Here the task is to pick, out of 16 crystals that contain copper, one whose shear modulus is 72.8 GPa, within 4.0 GPa. Each candidate is run separately with PBEsol in Quantum ESPRESSO.

Based on earlier calculations, the candidates have the following volume per atom:

| candidate | volume per atom (Å³) |
|---|---|
| BaCuSF (P4/nmm) | 18.4 |
| Al2Cu (antifluorite) | 15.6 |
| TlCu2S2 (I4/mmm) | 18.2 |
| Ta2Cu (P4/mmm) | 17.4 |
| ZrCu (CsCl type) | 16.7 |
| ScGa2Cu3O6 (C2/m) | 11.4 |
| CuIr3 (Cu3Au type) | 13.6 |
| CuPtMo6 (Pm-3) | 14.8 |
| CuRh (P4/mmm) | 12.6 |
| Li2CuSb (F-43m) | 15.1 |
| Al2CoCu (P4/mmm) | 12.0 |
| Cu4ICl3 (P-43m) | 20.2 |
| AlCuHg2Se4 (I-4) | 24.8 |
| Al2CuAu (P2/m) | 14.9 |
| SrLaCu4Si4 (Cmmm) | 16.6 |
| RbKCu2O4 (Amm2) | 18.3 |

For crystals that contain copper, earlier results suggest that a larger volume per atom usually comes with a lower shear modulus, so the choice follows that trend.

I began with CuRh and got a shear modulus of 65.6 GPa. Too low. Moving to a smaller volume per atom, the next candidate is Al2CoCu at 12.0 Å³, giving 70.8 GPa. Close enough: this is the crystal that was wanted.